# Selecting from phosphorus-doped crystals by substitution energy

Among 9 phosphorus-doped crystals, we look for one whose substitution energy equals 2.26 eV to within 0.20 eV. The substitution energy is calculated with r2SCAN in the unnamed code, one candidate after another.

Each candidate's change in volume per atom is already available from earlier calculations, and the table below sets these values out.

| candidate | crystal structure | defect | change in volume (%) |
|---|---|---|---|
| ZnSnAs2 | I-42d | P-doped, cell of 32 atoms | -0.7 |
| LaVO4 | P2_1/c | P-doped, cell of 24 atoms | 5.5 |
| Si3Ge | P-4m2 | P-doped, cell of 32 atoms | -0.8 |
| Cu3SbSe4 | I-42m | P-doped, cell of 32 atoms | -2.4 |
| CuAsS | Pnma | P-doped, cell of 24 atoms | -0.1 |
| Si9GeC4 | Cm | P-doped, cell of 28 atoms | -0.7 |
| NbMo2CN2 | P3m1 | P-doped, cell of 24 atoms | 3.5 |
| CaNi3O4 | Pm-3n | P-doped, cell of 32 atoms | 4.2 |
| ZrB2 | P6/mmm | P-doped, cell of 24 atoms | 2.7 |

Our choice is guided by earlier results for phosphorus-doped crystals, in which a larger change in volume per atom mostly went along with a higher substitution energy.

1. The first candidate is P-doped ZnSnAs2, and the calculation gives a substitution energy of 0.01 eV.
2. As the last result is too low, we pick P-doped ZrB2, whose change in volume per atom of 2.7 % is larger, and find 2.18 eV.

With 2.18 eV, P-doped ZrB2 meets the target of 2.26 eV, after two runs in all.